**Identification of a crystal with a target Fermi velocity among crystals that contain bismuth**

The aim was to find which of 15 crystals that contain bismuth has a Fermi velocity of 10.18 ×10⁵ m/s to within 0.20 ×10⁵ m/s. Candidates were calculated one after another with SIESTA at the vdW-DF-cx level.

The candidates are listed below together with their known mean atomic mass.

| candidate | structure | mean atomic mass (u) |
|---|---|---|
| LiCuBi | half-Heusler | 93.16 |
| LiMgBi | half-Heusler | 80.08 |
| BiI2 | I4/mmm | 154.26 |
| TlBi2 | P6/mmm | 207.45 |
| Li2CuBi | Heusler | 71.60 |
| Pd2BiAs | P-6m2 | 124.19 |
| Pd2SnBi | P-6m2 | 135.13 |
| Rh2Bi | antifluorite | 138.27 |
| GaInBi2 | R-3m | 150.63 |
| LiSnBi | half-Heusler | 111.54 |
| BiTe | R-3m | 168.29 |
| HgBi3 | I4/mmm | 206.88 |
| In2BiSb | P4mm | 140.09 |
| Pd2BiSb | P-6m2 | 135.90 |
| AuPd2Bi | Heusler | 154.70 |

Earlier results for crystals that contain bismuth show that those with a higher mean atomic mass mostly have a higher Fermi velocity. This trend was used to guide the choice of candidates.

1. The calculation for Li2CuBi, chosen as the first candidate, yielded 7.26 ×10⁵ m/s.
2. Since the value fell short of the target, Pd2BiSb, with a higher mean atomic mass of 135.90 u, was calculated next, yielding 8.52 ×10⁵ m/s.
3. A crystal with a higher mean atomic mass was required, since the result was too low. For AuPd2Bi, with 154.70 u, the calculation yielded 7.92 ×10⁵ m/s.
4. With AuPd2Bi, the result departed from the target despite the rule of thumb, so the mean atomic mass is evidently not decisive on its own. The search was then continued. Since the value fell short of the target, HgBi3, with a higher mean atomic mass of 206.88 u, was calculated next, yielding 10.20 ×10⁵ m/s.

Agreement within the tolerance was thereby obtained, and the search among the crystals was ended after four runs.